**Finding the share of Sb replaced by As that gives Al3GaSb4 (Pm) a chosen Young's modulus**

For Al3GaSb4 (Pm), the task is to find the share of Sb replaced by As at which the Young's modulus equals 90 GPa to within 1 GPa. The runs below are PBEsol calculations done in VASP 6.6.1. The runs can only be made at the following settings: 0, 25, 50, 75 and 100 %.

We start at 100 %. This gives 99 GPa. The first run used a setting at one end of the range, and its value came out too high. Only settings on one side remain, so the next run uses 75 %. It gives 90 GPa. This is within the tolerance, so the search ends after two runs.